This search targets a Debye temperature of 309.97 K (within 20.00 K) among 11 crystals that contain indium. I calculate candidates one by one with r2SCAN+D3(BJ) in the unnamed code. Below, the candidates are listed with their mean atomic mass, which is already known.

| candidate | structure | mean atomic mass (u) |
|---|---|---|
| Al3Ga2InP6 | P31m | 43 |
| YSc2InN4 | I4/mmm | 44 |
| AlInSbAs | P3m1 | 85 |
| In6Sb2As3P | P31m | 99 |
| Sc3In2N5 | I4/mmm | 43 |
| ScInCu2O4 | P-3m1 | 44 |
| InAgS2 | I-42d | 72 |
| LuInCu2O4 | P-3m1 | 60 |
| Sc3GaIn2N6 | R3 | 43 |
| GaInCu2O4 | P-3m1 | 47 |
| AlGaInN3 | Cc | 42 |

Earlier results for crystals that contain indium show that those with a higher mean atomic mass mostly have a lower Debye temperature. I use this trend to guide the choice of the next candidate. A first calculation for In6Sb2As3P yields 228.24 K. The value lies below the target, so I select InAgS2, with a lower mean atomic mass of 72 u. I find 195.93 K. Against expectation, InAgS2 moves the result away from the target. The mean atomic mass clearly does not tell the whole story. With the result below the target, I move to LuInCu2O4, whose mean atomic mass of 60 u is lower. The calculation gives 322.74 K. This crystal matches the target of 309.97 K within the tolerance, so it is the one I was looking for. The search took three runs.